Crystals that contain magnesium screened for a given bulk modulus

The task was to find which of 12 crystals that contain magnesium had a bulk modulus of 41.54 GPa, within 3.00 GPa. The bulk modulus was calculated with PET-OMat-S in UPET for one candidate at a time.

The table below gives the volume per atom for each candidate, taken from calculations made earlier.

| candidate | structure | volume per atom (Å³) |
|---|---|---|
| Mg2ZnCdTe4 | P3m1 | 33.76 |
| Mg2CrMoN4 | P-6m2 | 9.28 |
| Mg2ZnCdSe4 | P3m1 | 26.85 |
| Mg2NbAlS6 | R3 | 20.49 |
| MgGaNi2 | Heusler | 12.91 |
| Ba2Mg3Hf2Co2 | P2/m | 25.10 |
| Mg2BeCd2HgS6 | Pm | 22.98 |
| MgZn2SeS2 | I-4m2 | 22.29 |
| MgZnCd2Te4 | Pmm2 | 34.09 |
| Mg6SbAsP2 | C2/m | 23.94 |
| MgZnFeNi | Pmm2 | 13.55 |
| Mg2Hg2SeS3 | P3m1 | 25.90 |

For crystals that contain magnesium, earlier results had shown that the volume per atom and the bulk modulus mostly moved in opposite directions, with a larger volume per atom giving a lower bulk modulus. We relied on this when choosing.

The search began with Mg2BeCd2HgS6. Its bulk modulus was calculated as 56.72 GPa. With the result too high, we chose Ba2Mg3Hf2Co2, whose volume per atom of 25.10 Å³ was larger. Its calculation gave 39.86 GPa. That result matched 41.54 GPa within the tolerance, so the search stopped after two runs.